**Screening of crystals of space group I-4m2 that contain selenium by minimum direct gap**

A minimum direct gap of 0.62 eV, within 0.10 eV, was sought among 8 crystals of space group I-4m2 that contain selenium by calculating one candidate at a time with LAK in VASP 6.6.1. The structures used had been relaxed beforehand with PBEsol. Known values of mean atomic mass for the candidates are given in the table.

| candidate | mean atomic mass (u) |
|---|---|
| Sc2GeTe2Se2 | 82.2 |
| ZrHfSe4 | 97.6 |
| MgZn2Se2S | 57.5 |
| ScGeSe2I | 80.5 |
| Be4CdSe5 | 54.3 |
| Zn2CdSe2S | 72.2 |
| Zn2HgSe2S | 86.9 |
| Zn7Se2S5 | 55.4 |

The selection was guided by earlier results for crystals of space group I-4m2 that contain selenium, in which a higher mean atomic mass is mostly accompanied by a smaller minimum direct gap.

The calculation for Be4CdSe5, taken first, gave 3.21 eV.

This result is too high, so a candidate with a higher mean atomic mass was taken next: ZrHfSe4, with a mean atomic mass of 97.6 u. It gave 0.59 eV.

The search was accordingly concluded, this crystal being the one that was looked for.